The question is at which pressure the lattice parameter c of GaInSe2 (R3m) reaches 23.2732 Å, within 0.0600 Å. Calculations with r2SCAN+D3(BJ) in VASP 6.6.1 are used to answer it. Calculations are available only at 0, 2, 4 and 6 GPa.

Starting at 4 GPa, the calculation returns 23.4161 Å.

The value so far is too high. It is known that pressure usually shortens the lattice parameters. The next run therefore uses 6 GPa, which gives 23.1092 Å.

The neighbouring settings 4 GPa and 6 GPa bracket the target of 23.2732 Å. Neither result lies within the tolerance. The closer of the two is 4 GPa, with 23.4161 Å. A straight line between the two results reaches the target at about 4.9 GPa.